# Which thickness of a film with (11-20) faces gives MgHgSe2 (R3m) the mean nearest-neighbour distance we want?

For MgHgSe2 (R3m), which thickness of a film with (11-20) faces gives a mean nearest-neighbour distance of 2.562 Å, within 0.002 Å? I find out by running PBEsol calculations in GPAW. I can only run the calculations at 4.3, 6.4, 8.6 and 10.7 Å, so the answer must be picked from these settings.

I begin with 8.6 Å, which yields 2.554 Å.
The value is below the target. With a single run I cannot tell the direction, so I try 10.7 Å next and get 2.562 Å.
That is close enough to 2.562 Å, and the search ends.